Finding a prescribed maximum gap near the Fermi level within point defects in crystals that contain silicon

The task is to find, among 13 point defects in crystals that contain silicon, a crystal whose maximum gap near the Fermi level is 3.21 eV, with a tolerance of 0.20 eV. Each candidate is calculated in turn using r2SCAN+D3(BJ)-ATM in the unnamed code.

The table below lists the change in volume per atom of each candidate, taken from earlier calculations.

| candidate | crystal structure | defect | change in volume (%) |
|---|---|---|---|
| SiS2 | P2_1/c | Sn-doped, cell of 36 atoms | 2.269 |
| Ca3SiO | Imma | P-doped, cell of 40 atoms | -0.659 |
| Si7SnC8 | F-43m | 3.12% As | 2.135 |
| ZnCu2SiSe4 | I-4 | In-doped, cell of 32 atoms | 2.793 |
| Zn2Si2As3P | C2 | Ga-doped, cell of 48 atoms | 0.359 |
| ZnSiO3 | R-3 | 12.5% Sn | 3.557 |
| In2Si2O7 | Fd-3m | Sb-doped, cell of 44 atoms | 4.164 |
| Ag2HgSiTe2Se2 | C2 | Li-doped, cell of 32 atoms | -0.618 |
| Ag2HgSiS4 | I-42m | Ga-doped, cell of 32 atoms | -0.659 |
| MgCu2SiS4 | Pmn2_1 | In-doped, cell of 32 atoms | 2.839 |
| SiO2 | P4_2/mnm | Se-doped, cell of 24 atoms | 5.948 |
| Mg2SiO4 | P-3m1 | 25% In | 4.007 |
| HfSiO4 | I4_1/amd | 25% V | -2.582 |

Earlier results for point defects in crystals that contain silicon show that those with a larger change in volume per atom mostly have a larger maximum gap near the Fermi level. This guides the choice of the next candidate.

For the first candidate, P-doped Ca3SiO, the maximum gap near the Fermi level comes out at 0.37 eV. The result is below the target. We therefore move to a larger change in volume per atom and take Sb-doped In2Si2O7 (4.164 %), which gives 2.30 eV. That is too low, so the next candidate is a crystal with a larger change in volume per atom: Se-doped SiO2, whose change in volume per atom is 5.948 %. It gives 3.34 eV. The result fits the target, so this is the crystal in question. In all, three runs were made.